At which pressure does the density of InTe (rock salt) reach 6.91 g/cm³, within 0.01 g/cm³? We answer this with r2SCAN+D3(BJ) calculations in GPAW. The choice is limited to 0, 0.5, 1 and 2 GPa. A run at a setting in between is not possible.

At 0 GPa, the first run gives 6.84 g/cm³. So far the result is too low. Because pressure raises the density, the next setting is 1 GPa. It gives 6.97 g/cm³. A straight line through the last two runs reaches the target at about 0.54 GPa. The nearest available setting is 0.5 GPa. It gives 6.91 g/cm³. That is within the tolerance, so the search stops here.

The next table gives every run from this text, from first to last.

<table>
<tr><th>pressure (GPa)</th><th>density (g/cm³)</th></tr>
<tr><td>0</td><td>6.84</td></tr>
<tr><td>1</td><td>6.97</td></tr>
<tr><td>0.5</td><td>6.91</td></tr>
</table>